Matching a target elastic constant C33 within a set of crystals that contain magnesium

We want to find, among 12 crystals that contain magnesium, one whose elastic constant C33 is 60.5 GPa to within 6.0 GPa. Each candidate is calculated in turn with PBEsol in the unnamed code. Earlier calculations already give the mean nearest-neighbour distance of each candidate, as listed in the table below.

```
candidate            mean nearest-neighbour distance (Å)
MgGeN2 (R-3m)                                       2.08
Mg3Zn2CdSe6 (P31m)                                  2.50
Mg2Zn2HgSe5 (I-4m2)                                 2.51
MgGeBi2 (I-42d)                                     2.77
MgHg4Se5 (I-4m2)                                    2.63
MgBe3 (P-6m2)                                       2.34
MgMoO4 (I4_1/a)                                     1.86
MgGaInS4 (R3m)                                      2.43
MgZn4O5 (I-4m2)                                     1.97
MgSn3C4N8 (R-3m)                                    1.53
MgPb2SeS2 (P-3m1)                                   2.83
MgZn3TeS3 (P3m1)                                    2.38
```

Earlier results for crystals that contain magnesium show that those with a larger mean nearest-neighbour distance mostly have a lower elastic constant C33, and this guides which candidate to try next.

Starting with MgGaInS4, the elastic constant C33 is 87.1 GPa. That is too high, so a crystal with a larger mean nearest-neighbour distance is next: Mg2Zn2HgSe5, whose mean nearest-neighbour distance is 2.51 Å. It gives 71.0 GPa. Because the result is too high, we choose MgHg4Se5 next, whose mean nearest-neighbour distance of 2.63 Å is larger. Its value is 58.2 GPa. Since the result agrees with the target value, 60.5 GPa, within the tolerance, this is the crystal we wanted.